Search for the biaxial strain in the (001) plane at which MgO (rock salt) reaches a target basal-plane lattice thermal conductivity at 300 K

This section describes a search for the biaxial strain in the (001) plane that brings the basal-plane lattice thermal conductivity at 300 K of MgO (rock salt) to 66.69 W/(m K), with a tolerance of 2.00 W/(m K). All runs use PBEsol in VASP. Runs are possible at the following settings only: -2.4, -1.2, +1.2 and +2.4 %.

The first run is made at −2.4 % and gives 73.50 W/(m K). The first run was made at the extreme setting of the range, and the value obtained there was too high. Only settings on one side remain, so −1.2 % is run next. It gives 65.45 W/(m K). This result is accepted as within the tolerance, and the search is concluded.